The search covers 11 crystals of space group P-62m that contain arsenic, with the goal of a volume per atom of 13.41 Å³ to within 0.30 Å³. Candidates are calculated one by one with SevenNet-0 as implemented in SevenNet.

For all candidates, the mean atomic mass is available in advance, as shown below.

```
candidate   mean atomic mass (u)
CrCoAs                        62
V6As5P                        59
Ca2AsH3O6                     21
CrPtAs                       107
CaAgAs                        74
Zr10Al3As3                    76
MnPdAs                        79
NiPdAs                        80
CrFeAs                        61
MnRuAs                        77
Ca3Ag3As2P                    69
```

Among crystals of space group P-62m that contain arsenic, a higher mean atomic mass has mostly gone with a larger volume per atom in earlier results, and the search makes use of this.

The search begins with Zr10Al3As3, and the calculation gives 20.50 Å³.

The value exceeds the target. The next choice is Ca2AsH3O6, which has a lower mean atomic mass of 21 u, and the calculation gives 11.25 Å³.

This is too low, so the next candidate should have a higher mean atomic mass: V6As5P, with 59 u. It gives 15.01 Å³.

The search ended without a match. Judging from the results so far and the rule that guided the search, the sought crystal should have a mean atomic mass between 21 u and 59 u, but none of the untried candidates falls in that range. The closest result, 15.01 Å³, belonged to V6As5P.